We determine the biaxial strain in its plane at which the effective electron mass of WMo3Se7S (single layer) reaches 0.433 mₑ to within 0.010 mₑ, using PBE calculations in VASP 6.6.1. The settings considered here are limited to -2, -1, 0, +1 and +2 %.

A first run is performed at 0 % and gives 0.502 mₑ. The value is too high. Since one run alone does not show which way to proceed, a further run is made at -1 %, which yields 0.601 mₑ. A linear estimate from the two latest runs gives approximately +0.7 %. Running at the nearest available setting, +1 %, yields 0.459 mₑ. The last step moved in the right direction but not far enough, so the next run is at +2 %, further along. It gives 0.432 mₑ. Agreement with 0.433 mₑ is thus achieved within the tolerance, concluding the search after four runs.